The aim is to find, among 12 sheets that contain antimony, one with an ionisation energy of 6.076 eV (tolerance 0.060 eV). Each candidate is calculated in turn with HSE06 in VASP. Structures were relaxed beforehand with PBEsol. Each candidate's band gap, from earlier calculations:

| candidate | band gap (eV) |
|---|---|
| BiSb3Se6 | 1.0 |
| CdSnSb2S6 | 1.6 |
| Bi3SbTeSe5 | 1.2 |
| BiSb3Te3Se3 | 0.6 |
| Sb2O3 | 4.7 |
| BiSb3S6 | 1.3 |
| NaSbBr4 | 2.7 |
| ZnBiSbTe4 | 0.8 |
| Sb2As2Te5S | 0.8 |
| Bi2Sb2Te5S | 1.1 |
| ScInSb4Se8Br2 | 1.8 |
| ScSbI6 | 3.1 |

The choice is guided by earlier results for sheets that contain antimony: where the band gap is larger, the ionisation energy is mostly higher. For BiSb3Se6, the first candidate, the result is 5.807 eV. Too low. Next is CdSnSb2S6, with the larger band gap of 1.6 eV, giving 6.087 eV. That is within tolerance. This crystal is the one looked for, and the search ends.